# Screening crystals of space group C2/m that contain molybdenum by shear modulus

Question: which of these 15 crystals of space group C2/m that contain molybdenum reaches a shear modulus of 48 GPa, within 6 GPa? We answer it with PET-OMAD-S in UPET 0.3.1, one candidate per run.

The table below shows the formation energy for each candidate. These values come from earlier calculations.

| candidate | formation energy (eV/atom) |
|---|---|
| TiMo3C4 | -0.23 |
| TaMo3N4 | -0.76 |
| W3Mo2Si10 | -0.51 |
| Ag2Mo3 | 0.46 |
| WMo5N6 | -0.59 |
| TiAl6Mo | -0.35 |
| Mo6C5 | -0.06 |
| Ti3Mo4 | -0.14 |
| WMo3N4 | -0.57 |
| MoP2 | -0.64 |
| TaV2MoC4 | -0.41 |
| HfTi2MoC4 | -0.74 |
| ZrTi2Mo2N5 | -1.31 |
| HfMo5N6 | -0.77 |
| ZrMo5N6 | -0.76 |

For crystals of space group C2/m that contain molybdenum, earlier results show that a higher formation energy mostly goes with a lower shear modulus. We use this to pick the next candidate.

For Mo6C5, the first candidate, the shear modulus is 151 GPa.

The result is too high, so we go to a higher formation energy. The next candidate is Ag2Mo3 (formation energy 0.46 eV/atom). We get 49 GPa.

This matches the target of 48 GPa. The search ends here.